Selecting among crystals of space group P-4m2 by Grüneisen parameter

The question to be answered is which of 15 crystals of space group P-4m2 has a Grüneisen parameter of 0.731, within 0.030. The Grüneisen parameter is calculated for one candidate at a time with PBEsol in Quantum ESPRESSO. Earlier calculations provide the Debye temperature for every candidate, as given in the following table.

```
candidate,elastic Debye temperature (K)
TiAlN2,697
B2SbP,638
GaAlAs2,353
GaBN2,934
Al2SbAs,324
B2AsN,936
Na2MgZnAs2,301
Li2ZnCdAs2,337
Zn2TeSe,245
Ga2PN,486
HgCdTe2,145
In2AsP,259
Ga2AsP,377
ZnHgS2,229
In2AsN,245
```

The selection is guided by earlier results for crystals of space group P-4m2, in which a higher Debye temperature mostly accompanies a larger Grüneisen parameter.

The first candidate chosen is B2SbP. Its Grüneisen parameter is calculated as 0.809.

As the result is too high, Ga2PN is taken next, its Debye temperature of 486 K being lower. The calculation gives 0.882.

The outcome for Ga2PN moves away from the target, so the Debye temperature is seen to be an imperfect guide. The search is continued with the remaining candidates. A value above the target calls for a crystal with a lower Debye temperature. The choice falls on GaAlAs2 (353 K), which yields 0.639.

Drawing a straight line through the two most recent results places the target near a Debye temperature of 403 K. The candidate closest to this is Ga2AsP (377 K), which yields 0.736.

This crystal meets the target within the tolerance, and no further candidates are examined after four runs.